Among 8 crystals of two elements, we look for one whose minimum direct gap is 3.876 eV, to within 0.100 eV. Each candidate is calculated in turn with optB88-vdW, using Quantum ESPRESSO 7.5. Before these calculations were made, the structures were relaxed with PBE, a different method. What we know in advance is the mean atomic mass of each candidate, shown in the table below.

| candidate | mean atomic mass (u) |
|---|---|
| ZnO (wurtzite) | 41 |
| La2O3 (Ia-3) | 65 |
| ZrO2 (P2_1/c) | 41 |
| HfO2 (fluorite) | 70 |
| In2O3 (R-3c) | 56 |
| HfO2 (P2_1/c) | 70 |
| WO3 (P2_1/c) | 58 |
| In2O3 (Ia-3) | 56 |

The choice is guided by what earlier results show for crystals of two elements: a higher mean atomic mass usually comes with a larger minimum direct gap.

We begin with In2O3 (Ia-3) and obtain 0.893 eV. The result lies below the target. We therefore turn to a crystal with a higher mean atomic mass, namely HfO2 (fluorite) (70 u), and obtain 3.808 eV. Since the result is within the tolerance, the search has found its crystal.